The goal is the biaxial strain in the (001) plane at which Ga6Sb5As (Cm) has a volume per atom of 27.400 Å³, to within 0.040 Å³. Each run uses r2SCAN in VASP. The available settings are -1, -0.5, 0, +0.5 and +1 %. No others can be computed.

A first calculation at +0.5 % gives 27.999 Å³. The result is too high, and stretching a crystal usually gives it more volume. So −0.5 % is the next setting. It yields 27.580 Å³. The linear estimate from the last two runs is about −0.93 %. We take −1 %, the nearest available, and obtain 27.378 Å³. This is within the tolerance. The search ends.